## Finding the biaxial strain in the (0001) plane that gives Ge3Sn3N8 (R-3m) a target minimum direct gap

I searched for the biaxial strain in the (0001) plane at which the minimum direct gap of Ge3Sn3N8 (R-3m) comes to 0.757 eV, with a tolerance of 0.010 eV, running PBEsol in VASP. Keep in mind that I can only compute at 0, +0.75, +1.5 and +2.25 %.

First I tried 0 %. That gives 0.943 eV.

With the first run placed at one end of the range of settings and its result too high, all remaining candidates lie on a single side. Among them, +0.75 % comes next, and it gives 0.859 eV.

Linearly, the last two runs point to about +1.66 %. I used +1.5 %, the nearest available setting, which comes out at 0.762 eV.

Since this is within the tolerance, I ended the search here.